Target minimum direct gap 1.32 eV, tolerance 0.10 eV, among 13 crystals that contain germanium. Calculations one candidate at a time, rVV10 in VASP. Structures: relaxed with PBE before these calculations. The mean atomic mass is already known for each candidate:

```
candidate    structure  mean atomic mass (u)
NaGeN           P6_3mc                 36.54
GePbB2O6           R-3                 39.74
SiGe3               Cm                 61.49
ZnCdGe2O4           Cm                 48.38
GeC             P6_3mc                 42.32
Si2GeN4         P2_1/m                 26.40
Ge2Sb2S5            Cm                 61.01
GeO2            P6_222                 34.88
Si7Ge3             R3m                 41.45
GeO2          P4_12_12                 34.88
Sc2GeTe2Se2       Imm2                 82.24
Sc2GeTe3Se        Imm2                 89.19
Ge3PbSe2S2        Imm2                 80.89
```

The choice of candidate relies on earlier results for crystals that contain germanium, in which a higher mean atomic mass mostly came with a smaller minimum direct gap. The first candidate, GeO2 (P4_12_12), gives 2.90 eV. The result is too high. The next candidate is Ge2Sb2S5, with a higher mean atomic mass of 61.01 u. It gives 0.50 eV. From a linear estimate the target lies at a mean atomic mass of about 52.08 u. ZnCdGe2O4, with 48.38 u, comes nearest of those left and gives 1.37 eV. This crystal is the one sought. Search complete.